The question addressed here is which of 8 crystals of space group P321 reaches a refractive index of 1.854, allowing a deviation of 0.009. Candidates were calculated singly with PBEsol in VASP 6.6.1.

The table below gives, for each candidate, the band gap obtained in earlier calculations.

```
candidate   band gap (eV)
K3Sb2Cl9             2.32
Rb3Sb2Cl9            2.23
CaH12Br2O6           4.15
HfTiO4               3.55
TiGeO4               3.74
SnSiO4               2.23
Cs3Sb2Cl9            2.16
Cs3Bi2Cl9            3.00
```

The selection is guided by earlier results for crystals of space group P321: in these, a larger band gap mostly goes with a lower refractive index.

Starting with Rb3Sb2Cl9, the result is 1.891. As the result exceeds the target, the search moves to a larger band gap. The next candidate, K3Sb2Cl9 (2.32 eV), yields 1.849. The result falls within the tolerance, so this crystal is the one that was looked for, and the search ends after two runs.